### Matching a target volume per atom of SiC (wurtzite) through adjustment of the biaxial strain in the (10-10) plane

This section seeks the biaxial strain in the (10-10) plane for which SiC (wurtzite) attains a volume per atom of 9.88 Å³, allowing a deviation of 0.02 Å³. The volume per atom is calculated with PET-OMat-S+D3(BJ) using UPET 0.3.1. Runs were possible at -2.25, -1.5, -0.75 and 0 % only, and the discussion below is confined to these settings.

Beginning at 0 %, the first run returns 10.27 Å³. At -0.75 %, the calculation gives 10.14 Å³. This setting was selected because the preceding value was too high and because stretching a crystal usually gives it more volume. A linear estimate based on the last two runs places the target near -2.25 %. The closest setting that can be used is -2.25 %, and there the result is 9.89 Å³. The deviation from the target is within the tolerance. The search is accordingly complete after three runs.

The runs described above are collected in the table below, in the order in which they were carried out.

<table>
<tr><th>strain (%)</th><th>volume per atom (Å³)</th></tr>
<tr><td>0</td><td>10.27</td></tr>
<tr><td>-0.75</td><td>10.14</td></tr>
<tr><td>-2.25</td><td>9.89</td></tr>
</table>